A search was undertaken among 14 crystals of space group Cmmm for a formation energy of -2.8745 eV/atom, within 0.0900 eV/atom. Candidates are treated individually, with PBE in CP2K. The table below gives the known mean atomic mass for every candidate.

| candidate | mean atomic mass (u) |
|---|---|
| Sc2Al3BiO9 | 34.92 |
| LuSc2Al3O9 | 32.65 |
| Zr2InCoNi | 82.98 |
| VBrN | 48.28 |
| Zr2InCdNi | 93.67 |
| NbWSi4 | 64.85 |
| SiTeO4 | 36.61 |
| Ta2NbRuO8 | 56.99 |
| ZrSi | 59.65 |
| Zr2HfPb3O9 | 75.10 |
| TaVO4 | 49.31 |
| YNi2Rh3 | 85.84 |
| TaAl8CuRh2 | 55.51 |
| VW | 117.39 |

Within crystals of space group Cmmm, earlier results suggest that the formation energy is mostly higher where the mean atomic mass is higher. The candidates are chosen with this in mind. The search started from Zr2HfPb3O9, for which the calculated formation energy is -2.5040 eV/atom. As the value is too high, the search moved to a lower mean atomic mass, taking NbWSi4 (64.85 u). The outcome was -0.4060 eV/atom. The outcome for NbWSi4 departs from the rule of thumb, as it moved away from the target. This shows that mean atomic mass alone does not decide the matter. The search goes on. Because the result is too high, a candidate with a lower mean atomic mass followed, namely LuSc2Al3O9 with 32.65 u. The calculated value is -2.9194 eV/atom. This crystal is therefore the one sought, and the search is concluded after three runs.